Among 12 sheets that contain selenium, one with an electron affinity of 5.009 eV (tolerance 0.070 eV) is sought. Candidates are calculated one by one using HSE06@PBE in GPAW. All structures were first relaxed with r2SCAN and then used as input.

Table of band gaps for all candidates, taken from earlier calculations:

| candidate | band gap (eV) |
|---|---|
| Zr2PtSe2S4 | 2.0 |
| Bi2Sb2Te4SeS | 1.2 |
| Nb2WSe6 | 0.4 |
| Pb2SeS | 2.0 |
| Bi2Sb2Te3Se3 | 0.8 |
| W2MoTe2Se2S2 | 1.8 |
| W2SeS3 | 2.2 |
| Al4GaInTe3Se3 | 2.5 |
| SnSe2 | 1.4 |
| Zr2SeS3 | 1.8 |
| WMo2Se6 | 1.9 |
| Al6Se5S | 2.7 |

In earlier results for sheets that contain selenium, band gaps and electron affinities mostly moved in opposite directions: a larger band gap, a smaller electron affinity. This trend guides the selection here. Zr2SeS3 is calculated first and gives 4.777 eV. The value falls short of the target. Next is SnSe2, which has a smaller band gap (1.4 eV). Result: 5.053 eV. The value agrees with 5.009 eV within tolerance, which identifies this crystal as the one being searched for.